The goal is a bulk modulus of 155 GPa, within 4 GPa, among 11 crystals of four elements. The candidates are calculated one by one with PBE in the unnamed plane-wave code. Below is the volume per atom of every candidate as obtained in earlier calculations.

| candidate | structure | volume per atom (Å³) |
|---|---|---|
| Pb4TeSeO2 | P2/m | 24.56 |
| Zr12MnNiTe4 | P-62m | 21.33 |
| Li3AgBrCl3 | I4mm | 20.44 |
| Mg3Cd3Se5S | P3m1 | 27.69 |
| GaInSbAs | I2_12_12_1 | 29.72 |
| Al2GaSb2As | Imm2 | 27.84 |
| Ga3InCd2O8 | R-3m | 12.48 |
| HfSi2SnO8 | Cmmm | 10.32 |
| Sc3GaIn2N6 | R3 | 14.47 |
| GaIn2As2P | Imm2 | 26.44 |
| In2BSb2P | P3m1 | 26.83 |

Since earlier results for crystals of four elements show that those with a larger volume per atom mostly have a lower bulk modulus, we let the volume per atom guide which candidate comes next.

Starting with Li3AgBrCl3, the bulk modulus is 26 GPa. Below target. A candidate with a smaller volume per atom is taken: HfSi2SnO8, volume per atom = 10.32 Å³, giving 229 GPa. The linear estimate from the last two results is a volume per atom of about 14.01 Å³, so we take Sc3GaIn2N6, whose volume per atom of 14.47 Å³ is nearest among those left. It gives 134 GPa. From a straight line through the previous two points, the target should correspond to a volume per atom near 13.55 Å³. Ga3InCd2O8, with 12.48 Å³, is the closest candidate left and comes out at 145 GPa. The search ends here without a match. Going by the results so far and the rule that guided the search, the crystal we are after should have a volume per atom between 10.32 Å³ and 12.48 Å³, but none of the candidates we have not yet tried falls in that range. The closest result came from Ga3InCd2O8, at 145 GPa.